Which shear strain between [1-100] and [0001] gives Co6WMo (P-6m2) a mean nearest-neighbour distance of 2.464 Å, within 0.002 Å? Calculations with PET-OMat-S in UPET will tell us. The runs available to us cover 0, +1.8, +3.6 and +5.4 %, and nothing in between.

First we try +5.4 %, which gives 2.447 Å.

Because the first run used an extreme setting and undershot, every remaining candidate lies on the same side. Next up is +3.6 %, and it comes out at 2.464 Å. Close enough to 2.464 Å, and the search ends after two runs.